We search for the pressure that brings the mean nearest-neighbour distance of SrRuO3 (cubic perovskite) to 2.0969 Å within 0.0010 Å, using PBEsol in the unnamed code. We can run calculations only at 0, 2.5, 5 and 7.5 GPa.

The search begins at 0 GPa, which gives 2.1161 Å. The current result is too high, and pressure usually brings the atoms closer together. The search therefore tries 2.5 GPa next and obtains 2.1065 Å. A linear estimate from the last two results points to roughly 5.0 GPa, so the next run goes to 5 GPa, the closest available setting, and returns 2.0971 Å. The result lies within the tolerance, which ends the search after three runs.

The table below gives the full sequence of runs, in the order in which we made them.

| pressure (GPa) | mean nearest-neighbour distance (Å) |
|---|---|
| 0 | 2.1161 |
| 2.5 | 2.1065 |
| 5 | 2.0971 |